Our aim is to find the pressure at which W4N3 (I4/mmm) has a volume per atom of 11.032 Å³, within 0.010 Å³. To this end we carry out a series of r2SCAN calculations in VASP. Here the choice is limited: a run can be performed at 0, 2, 4 and 8 GPa, and at no other setting.

We begin at 2 GPa, where the calculation yields 11.095 Å³. So far the result is too high. Physics tells us that pressure lowers the volume per atom, and following that hint we move to 4 GPa, where the value comes out at 11.035 Å³. Since this is within the tolerance of the target, the search ends at this point.